The question here is at which biaxial strain in its plane the mean nearest-neighbour distance of ZrSeS (single layer) reaches 2.601 Å, within 0.001 Å. I answered it with WC calculations in GPAW 26.7.0. I could run the calculations only at the following settings: -1.6, -0.8, 0, +0.8 and +1.6 %.

At +0.8 %, the first calculation yielded 2.595 Å.

The last result was too low, and because stretching a crystal usually moves its atoms apart, the following run used +1.6 %. It returned 2.601 Å.

With this value inside the tolerance, I ended the search, having made two runs.